Which of 8 crystals of three elements has a bulk modulus of 219.6 GPa, within 8.0 GPa? To find out, the bulk modulus is calculated with MACE-MPA-0 in MACE, one candidate at a time. The table shows the volume per atom for every candidate, taken from earlier calculations.

| candidate | structure | volume per atom (Å³) |
|---|---|---|
| CrGaCo2 | Heusler | 11.73 |
| CaSnO3 | R-3 | 13.85 |
| Fe3Ni7Pt2 | Pmmm | 12.09 |
| GaBiO4 | P3_121 | 16.48 |
| NbVSi2 | Pmmm | 14.53 |
| Ta2VN3 | P-6 | 10.48 |
| Mg2SnO4 | spinel | 11.62 |
| GeSnS4 | P222_1 | 27.30 |

A pattern from earlier results for crystals of three elements helps here: those whose volume per atom is larger mostly have a bulk modulus that is lower. For NbVSi2, the first candidate, the result is 181.5 GPa. Since the result is too low, the search turns to Fe3Ni7Pt2, whose volume per atom is smaller at 12.09 Å³. Its result is 215.4 GPa. This crystal meets the target, and the search stops here.